## Finding the biaxial strain in the (111) plane that gives Fe3Ni (Cu3Au type) a target volume per atom

Goal: a volume per atom of 10.35 Å³ (tolerance 0.03 Å³) for Fe3Ni (Cu3Au type), by adjusting the biaxial strain in the (111) plane. Method: EAM in LAMMPS. The available settings are limited to -3.6, -2.4, -1.2 and 0 %, and I have no runs at any other value.

I began with a run at 0 %, which gave 10.55 Å³. So far the result is too high. It is known that stretching a crystal usually gives it more volume. On that basis I continued with -2.4 %, which gave 10.15 Å³. The linear estimate from the two latest runs is -1.2 %. Taking the nearest setting, -1.2 %, I obtained 10.35 Å³. The result lies within the tolerance of the target, so no further runs are needed.

Below I list the complete set of runs described so far, ordered as they were made.

```
strain (%),volume per atom (Å³)
0,10.55
-2.4,10.15
-1.2,10.35
```